## Finding the biaxial strain in the (0001) plane that gives SiGe3 (R3m) a chosen band gap

Our task is to find the biaxial strain in the (0001) plane at which SiGe3 (R3m) has a band gap of 0.354 eV, within 0.010 eV. Calculations with LDA, run in CP2K, will answer it. We can carry out runs at -2.25, -1.5, -0.75 and 0 % and at no other settings.

We begin at 0 % and obtain 0.430 eV. An extreme setting was used first, and it produced a value above what we want. The search can only go one way from there. The next run, with -1.5 %, gives 0.278 eV. A straight line through the last two runs reaches the target at about -0.75 %. The nearest setting available is -0.75 %, which gives 0.361 eV. That is close enough to the target of 0.354 eV, so we stop.

For reference, every run from the steps above is collected in the following table, in the order in which it was made.

| strain (%) | band gap (eV) |
|---|---|
| 0 | 0.430 |
| -1.5 | 0.278 |
| -0.75 | 0.361 |